Which of 12 films with (11-20) faces has an ionisation energy of 6.9 eV, within 0.1 eV? We calculate the ionisation energy for one candidate at a time, with HSE06@PBE in GPAW. Before these calculations, all structures had been relaxed with PBEsol. The table shows the band gap for each candidate. These values come from earlier calculations.

| candidate | crystal structure | film | band gap (eV) |
|---|---|---|---|
| GaP(11-20) | wurtzite | 5.7 Å | 1.8 |
| Pb2TeSe(11-20) | R-3m | 8.9 Å | 1.4 |
| NaTlF2(11-20) | R-3m | 3.5 Å | 5.3 |
| Mg2ZnS3(11-20) | P-3m1 | 7.3 Å | 2.7 |
| AlN(11-20) | P6_3/mmc | 13.2 Å | 3.2 |
| Zn2Cd2Te3S(11-20) | – | 9 Å, S at the surface | 2.2 |
| MgCdTeS(11-20) | P3m1 | 6.5 Å | 2.9 |
| Zn2PI(11-20) | R3m | 6.0 Å | 2.8 |
| AlInP2(11-20) | P3m1 | 10.0 Å | 2.1 |
| SiGe(11-20) | P3m1 | 3.9 Å, H-capped | 2.8 |
| AlB3N4(11-20) | P3m1 | 4.0 Å | 3.0 |
| Al2SbP(11-20) | P3m1 | 10.2 Å | 1.5 |

For films with (11-20) faces, earlier results link band gap and ionisation energy. Where the band gap is larger, the ionisation energy is mostly higher too. This helps us pick candidates.

Our first choice is AlB3N4(11-20). The calculated ionisation energy is 6.1 eV. Too low. We need a larger band gap, so we take NaTlF2(11-20) (5.3 eV). It gives 6.9 eV. So this is the crystal we were looking for.